Target: a density of 2.07 g/cm³ for Na3LiBr4 (P-43m), with a tolerance of 0.04 g/cm³. We vary the share of Br replaced by Cl and calculate each case with PET-OMat-S in UPET. Only 0, 25, 50, 75 and 100 % are possible settings for a run here.

The first calculation is at 75 %, and it gives 1.87 g/cm³. That is too low. One run does not tell us which way to go, so we try 25 % next and get 2.29 g/cm³. From the last two runs, a straight line gives about 51 %. Closest available is 50 %, which gives 2.09 g/cm³. The result matches 2.07 g/cm³ within the tolerance, which ends the search after three runs.